Goal of this workflow: a maximum atomic spin moment of 2.54 μB (within 0.01 μB) for Fe2CoNi (Pmma), reached by adjusting the biaxial strain in the (010) plane. Each run is a PBEsol calculation in VASP. The settings available for a run are 0, +1, +2 and +3 %, and nothing in between.

Our first setting is 0 %, which gives 2.47 μB. With the first run at the end of the range already too low, every remaining candidate lies on one side. The workflow picks +1 % and obtains 2.53 μB. This is within the tolerance of the target, so the search stops here.